For 13 films that contain nitrogen, the ionisation energy is computed one by one with r2SCAN+D3(BJ) using the unnamed plane-wave code, until a value of 7.113 eV within 0.100 eV is found. Earlier calculations have given the band gap for every candidate. These values are collected below.

\begin{tabular}{lrrr}
\hline
candidate & crystal structure & film & band gap (eV) \\
\hline
MgZn2N2(11-20) & P-3m1 & 9.9 Å & 0.81 \\
SiGeSnN4(010) & P2\_1/m & 7.8 Å & 0.48 \\
Mg3N2(11-20) & R-3c & 10.8 Å & 0.86 \\
Si2N2O(010) & – & 8 Å, N at the surface & 3.58 \\
In5AsP3N(010) & Imm2 & 4.1 Å & 0.73 \\
ZnCN2(110) & I-42d & 12.4 Å & 3.49 \\
Si6As2N4O3(010) & – & 8 Å, As at the surface & 1.31 \\
ScGa2N3(110) & – & 10 Å, Sc at the surface & 1.46 \\
AlGa2N3(110) & – & 10 Å, Al at the surface & 2.23 \\
H4NF(10-10) & P6\_3mc & 7.5 Å & 6.41 \\
GaAlN2(100) & P-4m2 & 7.9 Å & 2.28 \\
ZnSiN2(11-20) & P3m1 & 13.8 Å & 1.27 \\
Al2InAsN2(11-20) & P3m1 & 3.5 Å & 2.14 \\
\hline
\end{tabular}

Among films that contain nitrogen, those with a larger band gap have mostly been found to have a higher ionisation energy as well. The choice is guided accordingly. For GaAlN2(100), the first candidate, an ionisation energy of 5.705 eV is calculated. The value falls short of the target. Next, Si2N2O(010) is chosen for its larger band gap (3.58 eV), and 6.757 eV is obtained. As the value lies below the target, H4NF(10-10) is selected, having a larger band gap of 6.41 eV. It gives 7.074 eV. The search is ended here, since this crystal is the one sought. It was found after three runs.